A band gap of 2.69 eV, within 0.01 eV, was sought for NbPb2BiO6 (Amm2) by varying the biaxial strain in the (010) plane. All runs were performed with mBJ in VASP. The geometries were taken from an earlier relaxation with r2SCAN. Runs are restricted to the settings -3, -2, -1 and 0 %.

The calculation at 0 %, the first of the series, gave 2.48 eV. Since the first run, at the outermost setting, gave too low a value, only one direction was left open. Accordingly, -1 % was examined next, and 2.55 eV was obtained. A linear estimate from the last two runs places the target near -3.0 %. The run was made at -3 %, the closest setting available, and gave 2.69 eV. With this, the target was reached to within the tolerance after three runs in total.